### Matching a set value of isotopically pure lattice thermal conductivity at 300 K in a screen of crystals that contain zinc

The question addressed was which of 11 crystals that contain zinc attains an isotopically pure lattice thermal conductivity at 300 K of 8.4 W/(m K), within 0.8 W/(m K). The isotopically pure lattice thermal conductivity at 300 K was calculated successively for single candidates, using PET-OMat-S+D3(BJ) with UPET 0.3.1. The candidates are listed below together with their Debye temperature, taken from earlier calculations.

```
candidate      structure  elastic Debye temperature (K)
Zn2BeS3              R3m                         414.51
Zn3TeS2             P3m1                         281.16
Zn3CdSeS3            R3m                         286.86
LiZnP       half-Heusler                         540.03
Zn2TeS              P3m1                         244.39
CsZnP              P-6m2                         234.07
ZnSiN2              R-3m                         652.60
Zn2BeSe2S           Imm2                         338.66
Zn2TeSe            I-42d                         235.52
Zn2BeS3             P3m1                         412.85
Zn2HgTe2Se         I-4m2                         190.33
```

The selection is guided by earlier results for crystals that contain zinc, in which a higher Debye temperature mostly went with a higher isotopically pure lattice thermal conductivity at 300 K.

Zn2TeS was calculated first, yielding an isotopically pure lattice thermal conductivity at 300 K of 7.5 W/(m K). A result below the target was obtained, so Zn3TeS2 was selected, having a higher Debye temperature of 281.16 K. The calculation gave 8.2 W/(m K). This crystal meets the tolerance and is recorded as the result of the search, which required two runs.